The task is to find, among 14 crystals of four elements, one with a maximum zone-centre phonon frequency without LO shift of 179 cm⁻¹, to within 20 cm⁻¹. Each candidate needs its own LDA calculation in VASP 6.6.1. For each candidate you already know the mean atomic mass, as listed here.

<table>
<tr><th>candidate</th><th>mean atomic mass (u)</th></tr>
<tr><td>MgZnGe2O6 (R3)</td><td>33.09</td></tr>
<tr><td>MgZnSi2O6 (R3)</td><td>24.18</td></tr>
<tr><td>Al2GaSbP2 (P3m1)</td><td>51.23</td></tr>
<tr><td>ZnCdHg2Te4 (P-42m)</td><td>136.17</td></tr>
<tr><td>Mg6ZnCdSe8 (Cmmm)</td><td>59.71</td></tr>
<tr><td>Mg4TeSe2S (Amm2)</td><td>51.85</td></tr>
<tr><td>MgCdSeS (R3m)</td><td>61.94</td></tr>
<tr><td>Al6Sb2As3P (Pmm2)</td><td>55.10</td></tr>
<tr><td>FeCoNiPt (P4mm)</td><td>92.14</td></tr>
<tr><td>AlTlAsP (R3m)</td><td>84.31</td></tr>
<tr><td>La2ScAlO6 (R-3)</td><td>44.58</td></tr>
<tr><td>Ba3ZrHf2O9 (P4/mmm)</td><td>66.95</td></tr>
<tr><td>ZrHfPb2O6 (P4/mmm)</td><td>78.01</td></tr>
<tr><td>Ba2TaAlO6 (Fm-3m)</td><td>57.86</td></tr>
</table>

We pick candidates with a simple rule that holds for crystals of four elements: a higher mean atomic mass usually comes with a lower maximum zone-centre phonon frequency without LO shift. First you compute Mg4TeSe2S and get 325 cm⁻¹. The value is too high. Next is Ba3ZrHf2O9, whose mean atomic mass of 66.95 u is higher, and the result is 758 cm⁻¹. With Ba3ZrHf2O9, the value moves the wrong way. The mean atomic mass does not tell the whole story, so you keep searching. Since the value exceeds the target, FeCoNiPt comes next, with a higher mean atomic mass of 92.14 u. It gives 270 cm⁻¹. That is too high, so the next candidate has a higher mean atomic mass: ZnCdHg2Te4, with 136.17 u. It gives 173 cm⁻¹. The value is close enough to 179 cm⁻¹, so this crystal is the answer.